Which thickness of a film with (110) faces gives InN (zinc blende) a minimum direct gap of 0.443 eV, within 0.040 eV? To find out, we calculate the minimum direct gap with PBEsol in CP2K 2026.2 at several settings. The choice is restricted to 3.5, 7.1, 10.6 and 14.1 Å, since these are the only settings at which a run can be made.

At 14.1 Å, the starting point, the result is 0.309 eV.

Starting at an end of the range gave a value that was too low. That leaves a single direction to search in, and the next choice is 10.6 Å. It yields 0.461 eV.

This meets the tolerance, and no further runs are needed.